For Mg2Cd2SeS3 (Cmmm), the biaxial strain in the (010) plane is varied until the minimum direct gap comes within 0.004 eV of 0.235 eV, with each setting calculated in Quantum ESPRESSO at the RPBE level. These calculations were performed on structures that had already been relaxed at the PBE level. No setting other than -2, -1, 0, +1 and +2 % can be used in a run.

At +2 %, a value of 0.183 eV is obtained in the first run.

The first run was made at the extreme setting of the range, and the value obtained there was too low. Only settings on one side remain, so +1 % is run next. It gives 0.192 eV.

Moving on in the same direction, a run at -1 % is made, giving 0.235 eV.

This result is accepted as within the tolerance, and the search is concluded.